## Selecting by ionisation energy among films that contain zinc

In this section I look among 12 films that contain zinc for one whose ionisation energy is 6.0 eV, to within 0.1 eV. Each candidate was calculated in turn with HSE06@PBE, using GPAW 26.7.0. Before these calculations, I relaxed the structures with a different method, PBE.

I begin with the band gap of the candidates, known from earlier calculations and given in the table below.

| candidate | crystal structure | film | band gap (eV) |
|---|---|---|---|
| Na2ZnGeO4(010) | C2/m | 7.6 Å | 2.98 |
| Zn4TeSeS2(010) | Cm | 4.0 Å | 3.55 |
| Zn3S2O(10-10) | – | 10 Å, O at the surface | 2.75 |
| Zn2CdO3(110) | – | 10 Å, Cd at the surface | 1.79 |
| ZnAs(010) | Pbca | 7.3 Å | 1.66 |
| Zn2TeS(11-20) | R3m | 8.2 Å | 2.62 |
| ZnO(11-20) | wurtzite | 4.9 Å | 3.25 |
| Zn3CdS4(11-20) | P3m1 | 9.8 Å | 3.19 |
| Mg3Zn2O5(0001) | – | 11 Å, Zn at the surface | 3.63 |
| ZnS(110) | zinc blende | 7.7 Å | 3.52 |
| InGaZnO4(11-20) | R3m | 5.0 Å | 2.64 |
| ZnCl2(110) | I-42d | 8.3 Å | 5.19 |

My choice is guided by earlier results for films that contain zinc, in which those with a larger band gap mostly also show a higher ionisation energy.

The search starts with Mg3Zn2O5(0001). Its ionisation energy is 7.2 eV. Since the value exceeds the target, the next candidate should have a smaller band gap. I chose Zn2TeS(11-20) (2.62 eV) and obtained 6.0 eV. That matches the target of 6.0 eV, and the search among the crystals is complete.